Finding the biaxial strain in the (110) plane that gives ZrHfSi2O8 (I-4m2) the volume per atom I want

The question is at which biaxial strain in the (110) plane the volume per atom of ZrHfSi2O8 (I-4m2) reaches 11.13 Å³, within 0.01 Å³, and PET-OMat-S calculations in UPET are used to find it. We can run the calculation at -1, -0.5, 0, +0.5 and +1 % and at no other setting.

The search begins at 0 %, which gives 11.08 Å³.
At this point the result is too low. We know that stretching a crystal usually gives it more volume, so the search moves to +1 %, and that run gives 11.17 Å³.
A straight line through the last two runs reaches the target at about +0.56 %. The nearest available setting is +0.5 %, which gives 11.13 Å³.
That meets the target within the tolerance, so we can stop here.